# Crystals that contain silicon screened for a given density

Sought is a crystal among 12 crystals that contain silicon whose density is 5.065 g/cm³ (within 0.300 g/cm³). Candidates are calculated one after the other with PBE, using VASP.

For each candidate, the mean atomic mass is known beforehand. These values are listed here.

| candidate | mean atomic mass (u) |
|---|---|
| ZnSiSe3 (R3c) | 66.08 |
| PdPtSiGe (Pc) | 100.55 |
| HfNiIr2Si4 (Pm) | 91.75 |
| NiPtIr2Si4 (Pm) | 93.82 |
| HfTi2WSi4 (Pm) | 71.30 |
| Si4Ge4SnC3 (Cm) | 46.47 |
| LaSi2 (P4_332) | 65.03 |
| CoPtSi (P6_3/mmc) | 94.03 |
| HfNbSi2 (Cmmm) | 81.89 |
| BeSiN2 (P-6m2) | 16.28 |
| Mg2TiSiO6 (R3) | 22.06 |
| CaZrSi2Pb2 (Imm2) | 100.31 |

Earlier results for crystals that contain silicon show that those with a higher mean atomic mass mostly have a higher density. This was used to guide the choice of candidates.

First, Si4Ge4SnC3 is tried, giving 4.532 g/cm³. Since the value is too low, a higher mean atomic mass is looked for. LaSi2 (65.03 u) is chosen and gives 4.859 g/cm³. Since the result lies within the tolerance of the target, the search among the crystals is ended here, after two runs.